## Band gap across crystals that contain silicon: a screening study

Using PBE0 in VASP, candidates from 12 crystals that contain silicon are calculated one after another to find a band gap of 6.158 eV, within 0.300 eV. Structures used here come from an earlier relaxation with PBE.

Already known for all candidates, the mean atomic mass is listed below.

```
candidate    structure  mean atomic mass (u)
SiGe              Amm2                  50.4
HfSi2GeO8          P-1                  36.3
Si5Sn3            C2/c                  62.1
Si3N4            I-43d                  20.0
Si3Ge               Cm                  39.2
Ca3MgSi2         Pn-3m                  33.5
SiO2            P6_222                  20.0
SiSn3O8            R-3                  42.7
SiGe       zinc blende                  50.4
SiO2          P4_12_12                  20.0
Si6SnPb            R3m                  61.8
HfTiSi2O8           P1                  34.2
```

In earlier results for crystals that contain silicon, the band gap is mostly smaller where the mean atomic mass is higher. This is used to choose the next candidate.

1. First in line is Ca3MgSi2, whose band gap is 1.169 eV.
2. With the result too low, Si3N4 is chosen for its lower mean atomic mass of 20.0 u. It yields 6.265 eV.

That value lies close enough to 6.158 eV, and this crystal ends the search after two runs.